The task was to determine the pressure that brings the change in volume per atom of Be2C (antifluorite) to -6.20 % within 0.30 %. I used PBEsol in VASP 6.6.1 for this. As it stands, we can compute results at 5, 10, 15 and 20 GPa and at no other settings.

A first run at 5 GPa gave a value of -2.31 %.
With the extreme setting of the first run giving too high a result, every remaining candidate lay on a single side of it. Of these, 10 GPa was tried next, and the calculation returned -4.40 %.
On a straight line through the two latest runs, the target falls at about 14.3 GPa. The run at 15 GPa, the closest available, gave -6.32 %.
As this is within the tolerance, no further runs were needed. The search took three runs in total.